The task: find the biaxial strain in the (111) plane at which RbCl (CsCl type) has a minimum direct gap of 5.003 eV, give or take 0.008 eV. Each trial is a PBE calculation run in SIESTA. Only the settings 0, +1, +2 and +3 % are open to us, so we work with these.

We start at +1 %. The result is 4.956 eV. Too low so far. To see which way the value moves, we make a second run at +3 %, which gives 4.849 eV. A straight line through the last two runs reaches the target at about +0.1 %. The nearest available setting is 0 %, and it gives 5.006 eV. This meets the target of 5.003 eV within the tolerance, which took three runs in all.